Runs with PBE in VASP determine at which strain along [001] under uniaxial stress the density of Si7SnC8 (Cm) comes to 3.91 g/cm³, within 0.01 g/cm³. Calculations are available only at -4.5, -3, -1.5 and 0 %.

The run at 0 % comes first and gives 3.83 g/cm³. Because stretching a crystal usually lowers its density, a value that is too low points to the next setting, -3 %. It gives 3.91 g/cm³. This is within tolerance of the target, 3.91 g/cm³, and the search ends after two runs.